The aim is to identify, among 11 crystals that contain scandium, a crystal with a band gap within 0.10 eV of 3.81 eV. The band gap is obtained with PBEsol in Quantum ESPRESSO 7.5 for a single candidate at a time.

The formation energy of each candidate, known from earlier calculations, is listed in the table below.

```
candidate,formation energy (eV/atom)
Sc3Si6N11 (P4bm),-1.36
LaScTa2O8 (I-4),-3.20
ScAl6Ga4InN12 (P1),-1.07
ScTaGe4 (F222),-0.43
ScTaPt2 (Amm2),-0.87
ScZn2 (I4/mmm),-0.27
Sc2ZnPb (P4/mmm),-0.37
ScAlGa2S6 (R3),-1.02
ScInSi2O7 (C2/c),-2.78
KScHf2O6 (P4/mmm),-3.03
Sc3GaCu4O8 (P-3m1),-2.15
```

The selection is guided by a trend found earlier for crystals that contain scandium: those with a higher formation energy tend to have a smaller band gap.

Sc2ZnPb is calculated first and gives 0.00 eV. A lower formation energy is called for, as the last value was too low. For LaScTa2O8, with a formation energy of -3.20 eV/atom, the calculation gives 3.81 eV. This value agrees with the target of 3.81 eV within the tolerance, so this crystal is the one sought.